We sought the biaxial strain in the (001) plane at which the volume per atom of TiAl2 (Cmmm) reaches 16.03 Å³, within 0.03 Å³, using EAM calculations in LAMMPS 22 Jul 2025. Runs can be carried out only at -3.6, -2.4, -1.2 and 0 %, with no intermediate settings.

The search starts at 0 % with a result of 16.61 Å³. With the current value too high, the choice of the next setting follows from the fact that stretching a crystal usually gives it more volume. Accordingly, -2.4 % is calculated next and yields 16.24 Å³.

A straight line through the last two runs reaches the target at about -3.8 %. The nearest available setting is -3.6 %, which gives 16.05 Å³. Since this is within the tolerance, the search is complete after three runs.